Which of the films that contain tellurium had the wanted electron affinity

Which of 12 films that contain tellurium had an electron affinity of 2.9 eV, within 0.1 eV? The electron affinity was calculated for one candidate at a time with PBE+D3 in GPAW. The calculations started from structures that had already been relaxed with PBEsol.

The table below shows the band gap for every candidate, taken from earlier calculations.

| candidate | crystal structure | film | band gap (eV) |
|---|---|---|---|
| MgTe(10-10) | P6_3mc | 11.8 Å | 1.9 |
| Cd3TeSeS(010) | Cm | 8.7 Å | 1.5 |
| TeO2(001) | P4_32_12 | 9.3 Å | 2.4 |
| KAlTe2(101) | I4/mcm | 10.7 Å | 1.9 |
| BiSbTe2Se(010) | Cm | 6.4 Å | 0.2 |
| Zn2TeS(11-20) | P3m1 | 8.1 Å | 2.0 |
| GeTe2O6(010) | P2_1/c | 13.8 Å | 2.4 |
| Zn3TeSe2(110) | – | 12 Å, Te at the surface | 1.5 |
| Zn2TeSe(11-20) | P3m1 | 8.3 Å | 2.0 |
| CdTe(110) | zinc blende | 6.9 Å | 1.5 |
| HgZnTe2(11-20) | P3m1 | 6.7 Å | 1.6 |
| Cd2SnTeSe2(11-20) | P-3m1 | 4.2 Å | 1.4 |

Previous calculations on films that contain tellurium had shown a tendency for the electron affinity to be smaller when the band gap was larger. That tendency guided which candidate came next.

The calculation for BiSbTe2Se(010), the first candidate, gave 4.2 eV. With the result too high, the next pick was MgTe(10-10), whose band gap was larger at 1.9 eV. It gave 3.8 eV. That was too high, so the next candidate had a larger band gap: TeO2(001), with 2.4 eV. It gave 2.8 eV. That was close enough to 2.9 eV, so this crystal was the one the search had been looking for. It took three runs.